# Finding the pressure that gives Sr2ZrO4 (I4/mmm) a chosen mean nearest-neighbour distance

We want to find the pressure at which Sr2ZrO4 (I4/mmm) has a mean nearest-neighbour distance of 2.17 Å, give or take 0.01 Å. To do so, we run calculations with rigid-ion Morse in LAMMPS. Only the following settings can be computed: 0, 4, 8 and 12 GPa.

Starting at 0 GPa, the calculation returns 2.19 Å. It is known that pressure usually brings the atoms closer together. Because the result obtained so far is too high, the next run uses 4 GPa, and it yields 2.17 Å. With this, the target of 2.17 Å is met within the tolerance, and no further runs are needed.